## Finding the share of O replaced by S that sets the mean nearest-neighbour distance of HfSnO4 (P-42_1m)

Question: at which share of O replaced by S does the mean nearest-neighbour distance of HfSnO4 (P-42_1m) reach 2.12 Å, within 0.02 Å? We answer this with r2SCAN calculations in VASP. Only the settings 0, 25, 62.5, 75 and 100 % are available for runs.

The search begins at 0 %, with a result of 2.07 Å. Run one sat at the edge of the available settings. The value it gave was too low. So the search can only move one way from here. Next up is 62.5 %, which gives 2.19 Å. A straight line through the last two points hits the target near 26 %. Running at 25 %, the closest setting, gives 2.12 Å. That is close enough to 2.12 Å. We stop after three runs.